Which of 12 crystals of space group P-3m1 that contain fluorine has an electronic permittivity of 2.13, within 0.03? The electronic permittivity is calculated with PBEsol in VASP 6.6.1, one candidate at a time. Earlier calculations already give the band gap of each candidate. The table below lists them.

| candidate | band gap (eV) |
|---|---|
| Na2PtF6 | 2.26 |
| ZnCd2F6 | 2.74 |
| Cs2SnF6 | 5.61 |
| Al2InF9 | 5.39 |
| MgCd2F6 | 3.23 |
| Cd2HgF6 | 1.78 |
| Cs2TiF6 | 4.99 |
| K2SnF6 | 5.26 |
| K2PtF6 | 2.51 |
| K2GeF6 | 6.02 |
| AlGa2F9 | 5.13 |
| AlIn2F9 | 4.39 |

For crystals of space group P-3m1 that contain fluorine, the band gap and the electronic permittivity tend to move in opposite directions. Earlier results show that a larger band gap mostly means a lower electronic permittivity. The search follows that hint.

We start with MgCd2F6. The calculation gives 2.64.

That is too high, so the next candidate should have a larger band gap. The choice is K2SnF6, whose band gap is 5.26 eV. It gives 2.14.

This crystal matches 2.13 closely enough. The search is over.